Tuning the mean nearest-neighbour distance of AlSb (zinc blende) by strain along [001] under uniaxial stress

At which strain along [001] under uniaxial stress does the mean nearest-neighbour distance of AlSb (zinc blende) reach 2.6759 Å, within 0.0007 Å? PBEsol+SOC calculations in VASP are used to find out. Runs are restricted to -1.5, 0, +1.5 and +3 %, with no intermediate settings possible.

The first run, at 0 %, gives 2.6714 Å. The value so far is too low. Since stretching a crystal usually moves its atoms apart, the next run uses +3 %, which gives 2.6815 Å. A linear estimate from the last two points gives about +1.3 %. The closest setting available, +1.5 %, gives 2.6762 Å. That matches the target of 2.6759 Å within the tolerance, and the search stops here.